Below, the pressure is varied for BaSr2Hf4PbO12 (I4/mmm) until its mean nearest-neighbour distance lies within 0.01 Å of 2.24 Å. The calculations were done in VASP with PBE. Keep in mind that runs exist for 0, 5, 10 and 15 GPa only.

The search begins with a run at 5 GPa. The result is 2.22 Å. Given that the value is too low and that pressure usually brings the atoms closer together, the appropriate next setting is 0 GPa. It yields 2.24 Å. That is close enough to the target of 2.24 Å, and the search ends after two runs.